## Biaxial strain in the (001) plane and the mean nearest-neighbour distance of Ge2Sn2Te2SeS (Pm)

The aim was to find the biaxial strain in the (001) plane at which the mean nearest-neighbour distance of Ge2Sn2Te2SeS (Pm) reached 2.682 Å, within 0.001 Å. Each run was an r2SCAN+rVV10 calculation in VASP 6.6.1. Runs were possible only at -3, -1.5, 0, +1.5 and +3 %.

The starting point was 0 %, where the value came out as 2.653 Å. The last value was too low. The next setting, +3 %, was taken from the side indicated by the fact that stretching a crystal usually moves its atoms apart, and the run gave 2.685 Å. The target was enclosed by the results at 0 % and +3 %, and +1.5 %, lying between them, came next. The value there was 2.682 Å. The result matched the target of 2.682 Å within the tolerance, and no further runs were made.